Searching among crystals that contain molybdenum for a chosen minimum direct gap

Calculations with GLLB-SC in GPAW, made one candidate at a time, are used to find which of 13 crystals that contain molybdenum reaches a minimum direct gap of 1.080 eV, within 0.100 eV. The crystal structures had already been relaxed with rev-vdW-DF2 before these calculations were made. Each candidate comes with a known mean atomic mass, listed here:

```
candidate,mean atomic mass (u)
Mo4Te7Se (Pm),113
MoSiN2Cl4 (Amm2),37
WMoTe2SeS (P3m1),108
MoO3 (P2_1/m),36
WMoTe3Se (P3m1),124
W2Mo2Te7Se (Pm),128
WMoTe2Se2 (Cm),115
WMo3Se8 (Pmm2),92
WMoO6 (Pm),47
WMoSe4 (P-6m2),99
MoBr2O2 (Cc),58
Mo2SeS3 (P2_1/m),61
WMo3Te5Se3 (P3m1),112
```

Earlier results for crystals that contain molybdenum show that those with a higher mean atomic mass mostly have a smaller minimum direct gap, which helps to guide the choice.

For MoBr2O2, the first crystal calculated, the minimum direct gap is 1.996 eV.

The last result is too high. Going to a higher mean atomic mass means WMo3Se8, with 92 u, and its result is 1.561 eV.

Since the value is above the target, a crystal with a higher mean atomic mass comes next. WMoTe2SeS, whose mean atomic mass is 108 u, yields 1.027 eV.

With that result, the search has found its crystal, after three runs.